At which biaxial strain in the (11-20) plane does the volume per atom of GeSn (R-3m) reach 28.6 Å³, within 0.1 Å³? Calculations with GFN1-xTB in tblite are used to answer this question. Calculations are available only at the following settings: -4.5, -3, -1.5 and 0 %.

The first run, at −1.5 %, gives 28.3 Å³.

It is well established that stretching a crystal usually gives it more volume. As the current result was too low, the setting 0 % was the sensible next choice, and it returned 28.6 Å³. The value is acceptably close to 28.6 Å³, and no further runs are required.